This search looks for the biaxial strain in the (0001) plane that brings the mean nearest-neighbour distance of NbFe2 (P6_3/mmc) to 2.44 Å (tolerance 0.01 Å). Calculations use SevenNet-0 in SevenNet. The available settings are limited to -4.5, -3, -1.5 and 0 %, and the answer must be sought among these.

Starting point 0 %, result 2.51 Å. With the value too high and knowing that stretching a crystal usually moves its atoms apart, we step over to -3 %. That run gives 2.46 Å. From a straight line through the two latest results, the target should be near -4.2 %. At -4.5 %, the closest option, the result is 2.44 Å. That matches 2.44 Å within the tolerance. Search finished.